Calculations with PET-OMAD-S in UPET determine at which share of Si replaced by Ge the Debye temperature of HfSiS (P4/nmm) reaches 374.98 K, to within 3.00 K. The accessible settings are limited to 0, 25, 50, 75 and 100 %.

At 0 %, the first run yields 425.96 K.

An extreme setting was tried first and returned a value above the target. The search continues on the one side left, with 50 %, which gives 393.79 K.

The linear estimate from the last two runs is about 79 %. The closest setting available is 75 %, which gives 376.90 K.

This is within the tolerance, so the search ends.